Of 17 crystals of space group R-3m, I want the one whose c-axis thermal expansion coefficient at 300 K is 8 ×10⁻⁶/K, within 1 ×10⁻⁶/K. Calculations with PBEsol in VASP 6.6.1 are done for one candidate at a time.

Below, the candidates are listed with their bulk modulus, taken from earlier calculations.

| candidate | bulk modulus (GPa) |
|---|---|
| K4ZnP2 | 18 |
| LiCoO2 | 161 |
| Rh | 296 |
| Sc2GaInN4 | 206 |
| YScIn2N4 | 184 |
| CoCuO2 | 206 |
| CdCN2 | 98 |
| TiCrC2 | 309 |
| Sr2NCl | 53 |
| NaCoO2 | 152 |
| K4BeP2 | 19 |
| NaInO2 | 99 |
| CdGeN2 | 189 |
| NaLaO2 | 69 |
| NaYS2 | 49 |
| MgCdSe2 | 68 |
| LiYTe2 | 36 |

The choice is guided by earlier results for crystals of space group R-3m. In these, crystals with a higher bulk modulus mostly have a smaller c-axis thermal expansion coefficient at 300 K.

First candidate: K4BeP2, with a c-axis thermal expansion coefficient at 300 K of 13 ×10⁻⁶/K. Since the value is too high, a higher bulk modulus is needed. NaLaO2 has 69 GPa and gives 36 ×10⁻⁶/K. The result for NaLaO2 moved away from the target, against the rule of thumb, so bulk modulus is not all that matters. The search continues. Since the value is too high, a higher bulk modulus is needed. TiCrC2 has 309 GPa and gives 3 ×10⁻⁶/K. A straight line through the last two results puts the target at a bulk modulus of about 273 GPa. Of those left, Rh comes nearest (296 GPa). It gives 8 ×10⁻⁶/K. So this is the crystal that fits the target of 8 ×10⁻⁶/K. The search ends after four runs.